We determine the pressure at which the volume per atom of TiSnPb2O6 (Pmm2) reaches 12.419 Å³ within 0.040 Å³, using PBEsol calculations in Quantum ESPRESSO 7.5. Calculations are available only at the following settings: 0, 2, 4, 6 and 8 GPa.

An initial run at 0 GPa gives 13.146 Å³. The current value is too high. Since pressure lowers the volume per atom, the next run uses 4 GPa and gives 12.751 Å³. The linear estimate is 7.4 GPa. The nearest setting, 8 GPa, is calculated next and gives 12.431 Å³. The target of 12.419 Å³ is thus reached within tolerance after three runs.